Using the strain along [100] under uniaxial stress to bring the mean nearest-neighbour distance of Zr2HfTiO8 (I-42m) to a chosen value

We used SevenNet with SevenNet-l3i5+D3(BJ) to work out which strain along [100] under uniaxial stress gave Zr2HfTiO8 (I-42m) a mean nearest-neighbour distance of 1.9913 Å, allowing 0.0002 Å either way. Only the settings -3, -1.5, 0, +1.5 and +3 % are admissible for the calculations.

We opened with a run at +3 %. It returned 1.9928 Å. Since stretching a crystal usually moves its atoms apart, and our value was too high, we went to 0 % next. It came out at 1.9907 Å.

From the last two runs, a linear estimate gave about +0.9 %. We could not run exactly there, so we took +1.5 % and got 1.9918 Å. We ran out of settings without a match. The neighbouring settings 0 % and +1.5 % bracketed 1.9913 Å, yet both results missed the tolerance. Of the two, +1.5 % came closest, at 1.9918 Å. Drawing a straight line between them put the target at roughly +0.8 %.